### Target transverse speed of sound within crystals of three elements

The task is to find, among 13 crystals of three elements, one whose transverse speed of sound is 2.3 km/s within 0.1 km/s. Calculations use PBEsol in the unnamed code, one crystal at a time.

The table gives the known mean atomic mass for every candidate.

```
candidate          mean atomic mass (u)
Mg4NiO5 (C2/m)                       24
In2CoCu (Heusler)                    88
TiSiO4 (C2)                          23
Mn4Co3Ni (P4/mmm)                    57
Lu2SO2 (Ima2)                        83
Al3Ga2As5 (R3m)                      60
Al2RhOs (Heusler)                    87
Sc4InN5 (Immm)                       36
Ga5BP6 (Cm)                          45
MnGaCo2 (Heusler)                    61
Y3Zn2Ag (P4/mmm)                     84
YSc4N5 (I4/mmm)                      34
InWO4 (Cmmm)                         60
```

Guide for crystals of three elements, from earlier results: a higher mean atomic mass mostly comes with a lower transverse speed of sound. First: Ga5BP6, with a transverse speed of sound of 3.9 km/s. That is too high, so a crystal with a higher mean atomic mass is next: Lu2SO2, at 83 u. It gives 2.5 km/s. A linear estimate gives a mean atomic mass of about 88 u. The closest remaining candidate is In2CoCu, at 88 u, with 2.0 km/s. The last two results, on a straight line, call for a mean atomic mass near 85 u. Y3Zn2Ag comes closest with 84 u and gives 2.3 km/s. This is the crystal that was sought, and the search ends.